This search concerns WMoSe4 (P-6m2). We want the biaxial strain in the (0001) plane at which its band gap is 1.11 eV, within 0.01 eV. All runs use GFN1-xTB in tblite. Only the settings -1.6, -0.8, 0, +0.8 and +1.6 % can be used for the runs.

At +0.8 %, the first run gives 0.96 eV. This is too low. One run does not show which way to go. So we make a second run at −0.8 %. It gives 1.13 eV.

The results at −0.8 % and +0.8 % bracket the target. Next we run at 0 %, between the two. It gives 1.10 eV. This is close enough to 1.11 eV. We stop after three runs. Between the runs, interpolation gives exactly 1.11 eV at about −0.267 %.